Problem: at which pressure does the density of ZnCd3Te3Se (R3m) reach 5.89 g/cm³, within 0.01 g/cm³? We answer this with PBEsol calculations in VASP. Calculations are available only at the following settings: 0, 0.5, 1 and 1.5 GPa.

Starting at 0 GPa, the calculation yields 5.77 g/cm³.
Physics tells us that pressure raises the density. With the current value too low, the search moves to 1 GPa, which gives 5.89 g/cm³.
We have reached the target of 5.89 g/cm³ within the tolerance, so we stop.